Adjusting share of B replaced by Cl to reach a target distance to the site's neighbours in BaB6 (Pm-3m)

The aim is to find the share of B replaced by Cl at which the distance to the site's neighbours of BaB6 (Pm-3m) reaches 2.60 Å, within 0.04 Å, using PBEsol calculations in the unnamed code. For now, the runs are limited to the settings 0, 2.08, 4.17 and 8.33 %.

The search begins at 0 %, which gives 1.76 Å. Too low at the extreme setting means the remaining settings are all on one side. The next run uses 4.17 % and returns 2.40 Å.

Since the value moved the right way but fell short, 8.33 % is tried next, with a result of 2.57 Å. This lies within the tolerance, so the search ends here.